## Screening crystals of space group P-43m that contain tellurium by density

Calculations with r2SCAN in VASP 6.6.1 are run on 11 crystals of space group P-43m that contain tellurium, one after the other, until one has a density of 5.1 g/cm³ within 0.1 g/cm³. The candidates and their known mean atomic mass are listed here.

| candidate | mean atomic mass (u) |
|---|---|
| MgBe3Te4 | 70.22 |
| Mg3HgTe4 | 97.99 |
| Be4Te3Se | 62.23 |
| Cd3HgTe4 | 131.03 |
| Zn3PbTe4 | 114.22 |
| Hg4Te3S | 152.15 |
| Mg4TeSe3 | 57.72 |
| Hg4Te3Se | 158.02 |
| Mn3ZnTe4 | 92.57 |
| MgCd3Te4 | 108.99 |
| Li3GaPbTe4 | 89.79 |

Among crystals of space group P-43m that contain tellurium, earlier results link a higher mean atomic mass to a higher density in most cases. We use this to choose.

1. A first calculation on Zn3PbTe4 gives 5.7 g/cm³.
2. The result exceeds the target. We move to Mn3ZnTe4, with a lower mean atomic mass of 92.57 u, and get 4.9 g/cm³.
3. Drawing a straight line through the last two results gives a mean atomic mass near 97.98 u. Next is Mg3HgTe4, with 97.99 u. It gives 4.8 g/cm³.
4. For Mg3HgTe4, the value moved the wrong way. The mean atomic mass is therefore not the only factor. The search goes on. To bring the value up, a crystal with a higher mean atomic mass is chosen. This is MgCd3Te4 (108.99 u), which gives 5.2 g/cm³.

This crystal matches the target. No further candidates are needed.